# Selecting from crystals that contain oxygen by band gap

Goal: a band gap of 6.6 eV (tolerance 0.2 eV) among 13 crystals that contain oxygen. Method: LDA in CP2K, one candidate per run.

The mean nearest-neighbour distance of each candidate is known from earlier calculations and is listed below.

```
candidate,mean nearest-neighbour distance (Å)
LaYSc2O6 (Cm),2.08
VCdO3 (Cmmm),1.87
MgCuO2 (P-6m2),2.00
SiGeCO6 (P2),1.48
GaInO3 (R3c),1.97
GeSnO4 (I4_1md),1.89
MgZnO2 (Pmc2_1),1.96
GaMoO4 (Cmmm),1.93
CO2 (P4_12_12),1.37
Ti2SiPbO8 (P3m1),1.72
LaYV2O8 (I-4),1.83
TiO2 (C2),1.80
AlCuO2 (P4/mmm),1.93
```

To choose among the candidates, I rely on earlier results for crystals that contain oxygen, which show that those with a larger mean nearest-neighbour distance mostly have a smaller band gap. I began with MgZnO2, whose band gap I calculated as 1.9 eV. Since the value falls short of the target, I took SiGeCO6, whose mean nearest-neighbour distance is smaller at 1.48 Å. The result was 4.9 eV. The result is below the target. Next came CO2, with a smaller mean nearest-neighbour distance of 1.37 Å, which gave 6.5 eV. The calculation for CO2 gave 6.5 eV, which meets the target of 6.6 eV. The search took three runs.